The biaxial strain in the (10-10) plane is sought at which PbSb2O6 (P-31m) has a maximum zone-centre phonon frequency without LO shift of 620.3 cm⁻¹ within 0.5 cm⁻¹. Each run is a PBEsol calculation in the unnamed code. Calculations are available only at 0, +0.8, +1.6 and +2.4 %.

The search begins at 0 %, giving 629.8 cm⁻¹. Since the first run, at an extreme setting, came out too high, only the settings on one side remain. Setting +1.6 % follows and gives 623.3 cm⁻¹. A linear estimate from the last two runs puts the target near +2.34 %. The closest setting available is +2.4 %, which gives 620.3 cm⁻¹. With 620.3 cm⁻¹ at +2.4 %, the target is reached after three runs.

The table lists every run above in the order in which it was made.

\begin{tabular}{lr}
\hline
strain (\%) & max. phonon at Γ, no LO shift (cm⁻¹) \\
\hline
0 & 629.8 \\
1.6 & 623.3 \\
2.4 & 620.3 \\
\hline
\end{tabular}